The task is to find the biaxial strain in the (100) plane that puts the band gap of HfPtS4 (P2/m) at 0.561 eV, with a tolerance of 0.010 eV. We calculate with PBE+D3(BJ), using VASP. The available settings are 0, +0.8, +1.6 and +2.4 %. There are no runs at any other setting.

At 0 %, the result is 0.674 eV.

Too high at an extreme setting means the search can only move one way. The next run uses +1.6 % and returns 0.591 eV.

Draw a straight line through the last two points: it hits the target near +2.18 %. We take +2.4 %, the closest setting, and get 0.528 eV.

So the target of 0.561 eV is bracketed by the neighbours +1.6 % and +2.4 %, yet both fall outside the tolerance. That ends the search with no setting found. +1.6 % is closest, giving 0.591 eV. On a straight line between the two, the target would sit at about +1.98 %.